This search targets an elastic constant C12 of 18.09 GPa, within 4.00 GPa, among 14 crystals that contain germanium. Each candidate is calculated separately with PET-MAD-S 1.6 in UPET 0.3.1.

For each candidate, the volume per atom is known from earlier calculations and is listed below.

```
candidate             volume per atom (Å³)
ZnGeAs2 (I-42d)                       22.6
Ge11Sn (P3m1)                         24.1
Ge4C (I-4m2)                          17.9
Ge8Sn4Te8Se3S (P3m1)                  28.1
Si5Ge2SnC4 (P3m1)                     14.3
Si2Ge (P-3m1)                         21.0
Sr4CdHgGe2 (R-3m)                     30.1
GePb2C (P3m1)                         25.3
Si4GePbN8 (R3m)                        9.6
Ge3Sn3N8 (P-6)                        14.3
Pt4Si3Ge3 (P-6m2)                     16.9
Ge3Pb (P6_3mc)                        27.6
MgAg2GeSe4 (I-4)                      25.8
BeAg2GeS4 (I-42m)                     19.8
```

Prior data on crystals that contain germanium link a larger volume per atom with a lower elastic constant C12 in most cases. This relation directs the search. Starting with ZnGeAs2, we obtain an elastic constant C12 of 46.61 GPa. The value is too high. Next comes Ge3Pb, with a larger volume per atom of 27.6 Å³, giving 36.53 GPa. The result exceeds the target. We turn to Sr4CdHgGe2, whose volume per atom is larger at 30.1 Å³, and obtain 17.61 GPa. With the target of 18.09 GPa met, this crystal is the one sought, found after three runs.